Searching indium-doped crystals for a crystal with a given change in volume per atom

Our aim is a crystal with a change in volume per atom of 1.41 %, within 0.09 %, among 9 indium-doped crystals. We calculate candidates one after the other with LDA in CP2K. Earlier calculations provide the distance to the site's neighbours of each candidate, listed below.

```
candidate    crystal structure                                                                defect  mean distance to neighbours (Å)
AlGaAsP                   Pmm2                                            In-doped, cell of 32 atoms                            2.534
Al2Ga4As3N3               P3m1                                            In-doped, cell of 36 atoms                            2.274
ZnCu2GeS4                I-42m                                            In-doped, cell of 40 atoms                            2.482
GaAs               zinc blende                                            In-doped, cell of 54 atoms                            2.564
SiGe3Sn2                  P3m1                                            In-doped, cell of 24 atoms                            2.552
Cd2HgS3                   Imm2  In-doped, −0.75% biaxial strain in the (001) plane, cell of 30 atoms                            2.490
MgAg2SnTe4               I-42m                                            In-doped, cell of 40 atoms                            2.824
SiC                zinc blende                                            In-doped, cell of 32 atoms                            2.119
Si2Ge3Sn5                  R3m                                            In-doped, cell of 30 atoms                            2.698
```

The choice follows a trend from earlier results for indium-doped crystals: where the distance to the site's neighbours is larger, the change in volume per atom is mostly smaller.

We start with In-doped MgAg2SnTe4, which gives 0.66 %.

The last value lies below the target, so the next candidate needs a smaller distance to the site's neighbours. We choose In-doped GaAs (2.564 Å), which gives 0.86 %.

Too low. We therefore turn to In-doped ZnCu2GeS4, whose distance to the site's neighbours is smaller at 2.482 Å, and obtain 2.28 %.

By linear estimate from the last two results, the target lies near a distance to the site's neighbours of 2.532 Å. The closest remaining candidate, In-doped AlGaAsP at 2.534 Å, gives 1.35 %.

This is the crystal in question, and the search ends after four runs.